### Finding the biaxial strain in the (100) plane that gives Ni3PtSi2Ge2 (Pm) the right density

The aim here is to find the biaxial strain in the (100) plane at which the density of Ni3PtSi2Ge2 (Pm) reaches 8.843 g/cm³, within 0.010 g/cm³. Calculations with PBEsol in VASP provide the answer. Because runs can only be performed at 0, +1.2, +2.4 and +3.6 %, the question comes down to choosing among these settings.

To begin with, a run at 0 % gives 8.956 g/cm³. So far the result is too high. Physics offers a guide here: stretching a crystal usually lowers its density. Following that hint, the next run uses +2.4 % and yields 8.744 g/cm³. On a linear estimate, the target lies at about +1.3 %. The nearest setting that can be used is +1.2 %, and it gives 8.846 g/cm³. This is within the tolerance of the target value, so no further runs are needed.

Gathered in one place, the runs look like this, listed from first to last.

| strain (%) | density (g/cm³) |
|---|---|
| 0 | 8.956 |
| 2.4 | 8.744 |
| 1.2 | 8.846 |